The search varies the biaxial strain in the (0001) plane until the density of Ga8AsP7 (R3) matches 4.80 g/cm³ within 0.01 g/cm³, using PBEsol in VASP 6.6.1. Only the settings -2, -1, 0, +1 and +2 % are available for this search.

The first run, at +1 %, gives 4.66 g/cm³.

So far the result is too low, and stretching a crystal usually lowers its density. The next run therefore uses -1 % and yields 4.80 g/cm³. With this result inside the tolerance, the search concludes after two runs.